Calculations with PBEsol in GPAW 26.7.0 are used to determine the share of Sn replaced by In at which GeSn (Pmma) has a lattice parameter a of 4.2464 Å, within 0.0100 Å. Because the runs were restricted to 0, 6.25, 12.5 and 25 %, intermediate settings are not considered here.

For the first run, at 25 %, the value obtained is 4.0203 Å. Because the opening run at the extreme end of the range already produced a value below the target, the search could move in one direction only. At 12.5 % the result was 4.1926 Å. Drawing a straight line through the two most recent results puts the target near 8.6 %. The closest setting that can be used, 6.25 %, yields 4.2534 Å. That value is acceptable, and the search is complete.